## Finding the thickness of a film with (110) faces that gives AlN (zinc blende) a chosen band gap

For AlN (zinc blende), the band gap should reach 3.336 eV, within 0.007 eV. The task is to find the thickness of a film with (110) faces at which this happens. Each run is an r2SCAN calculation in GPAW 26.7.0. Results can be computed for 6.2, 10.8, 15.5 and 20.1 Å, but not for any other setting.

At 20.1 Å, the first run gives 3.353 eV. A value above the target at the end of the range leaves only one direction open. The run with 15.5 Å comes next and gives 3.336 eV. This result is within the tolerance of the target. The search ends here.